Which of the 14 crystals that contain gallium has a maximum zone-centre phonon frequency without LO shift of 447.2 cm⁻¹, within 20.0 cm⁻¹, is found by calculating candidates in turn with PBEsol+D3(BJ) in GPAW. The table gives the volume per atom of the candidates, taken from earlier calculations.

```json
[
  {"candidate": "Ga4C", "structure": "Pm-3m", "volume per atom (Å³)": 15.6},
  {"candidate": "GaBP2", "structure": "R3m", "volume per atom (Å³)": 15.6},
  {"candidate": "Ga2AsP", "structure": "P-4m2", "volume per atom (Å³)": 21.2},
  {"candidate": "GaSb", "structure": "wurtzite", "volume per atom (Å³)": 27.6},
  {"candidate": "Al2GaAs3", "structure": "I-4m2", "volume per atom (Å³)": 22.4},
  {"candidate": "GaCuO2", "structure": "P6_3/mmc", "volume per atom (Å³)": 11.0},
  {"candidate": "GaP", "structure": "zinc blende", "volume per atom (Å³)": 20.1},
  {"candidate": "GaS", "structure": "P6_3/mmc", "volume per atom (Å³)": 20.6},
  {"candidate": "GaSe", "structure": "P-6m2", "volume per atom (Å³)": 23.1},
  {"candidate": "Li2Ga2TeSe3", "structure": "C2", "volume per atom (Å³)": 23.6},
  {"candidate": "GaInP2", "structure": "P3m1", "volume per atom (Å³)": 22.3},
  {"candidate": "SrGa2", "structure": "P6/mmm", "volume per atom (Å³)": 24.2},
  {"candidate": "LiGa", "structure": "Fd-3m", "volume per atom (Å³)": 14.0},
  {"candidate": "GaAl3N4", "structure": "P-43m", "volume per atom (Å³)": 10.7}
]
```

Among crystals that contain gallium, a larger volume per atom has mostly gone with a lower maximum zone-centre phonon frequency without LO shift in earlier results. The search uses this as a guide.

We start with GaInP2. The result is 371.1 cm⁻¹.

Since the value is below the target, we move to a smaller volume per atom and take GaS, whose volume per atom is 20.6 Å³. The result is 378.8 cm⁻¹.

The value is below the target. The next candidate, GaP, has a smaller volume per atom of 20.1 Å³ and yields 376.3 cm⁻¹.

GaP breaks the rule of thumb: its result is further from the target. Other factors than the volume per atom matter here. The search continues. Since the value is below the target, we move to a smaller volume per atom and take Ga4C, whose volume per atom is 15.6 Å³. The result is 460.4 cm⁻¹.

This crystal meets the target 447.2 cm⁻¹ within the tolerance, so it is the one sought. The search ends after four runs.